The aim is to find the biaxial strain in the (001) plane that brings the minimum direct gap of CaZnO2 (P-4m2) to 3.634 eV, with a tolerance of 0.030 eV. Runs were done with GLLB-SC in GPAW 26.7.0. The crystal structures had been relaxed beforehand with PBEsol, a different method from the one used here. Only a fixed set of settings can be used for the runs, namely -1.5, -0.75, 0, +0.75 and +1.5 %.

The initial run was done at 0 % and yields 3.718 eV.

This is too high, and from one run the direction to go is not known, so a second run is made at +0.75 %. It gives 3.555 eV.

No setting was found that meets the tolerance. The target of 3.634 eV lies between the results for the neighbouring settings 0 % and +0.75 %, but neither result falls within tolerance. The closest is +0.75 %, with 3.555 eV. A straight line between the two results reaches the target at about +0.39 %.